Out of 13 crystals of three elements, the goal is one with a density of 5.640 g/cm³, within 0.200 g/cm³. Candidates are calculated one after another with CHGNet 0.3.0 in the chgnet package. Here are the candidates with their mean atomic mass, which is known beforehand.

| candidate | mean atomic mass (u) |
|---|---|
| LaNiCu4 (Cmmm) | 75 |
| BaMn2As2 (I4/mmm) | 79 |
| Mn2AlO4 (I4_1/amd) | 29 |
| Li2PdO2 (Immm) | 30 |
| Nd2FeO4 (I4/mmm) | 58 |
| NbMoO5 (Amm2) | 38 |
| Ge2N2O (Cc) | 38 |
| MnGaPt2 (Heusler) | 129 |
| Ga3InO6 (R3) | 42 |
| AlIn3N4 (R3m) | 53 |
| VSnO4 (I4_1md) | 39 |
| CrIn6O12 (R-3) | 49 |
| In4CoAu (R-3m) | 119 |

What helps in picking candidates is that, for crystals of three elements, earlier results mostly pair a higher mean atomic mass with a higher density. I started with CrIn6O12, which gives 6.568 g/cm³. Too high. A lower mean atomic mass should help, so NbMoO5 is next, with a mean atomic mass of 38 u, and it gives 4.501 g/cm³. The linear estimate through the last two runs is a mean atomic mass near 44 u. The best match left is Ga3InO6, with 42 u, giving 6.469 g/cm³. That is too high, so the next candidate should have a lower mean atomic mass: VSnO4, with 39 u. It gives 5.611 g/cm³. So this crystal is the one, found after four runs.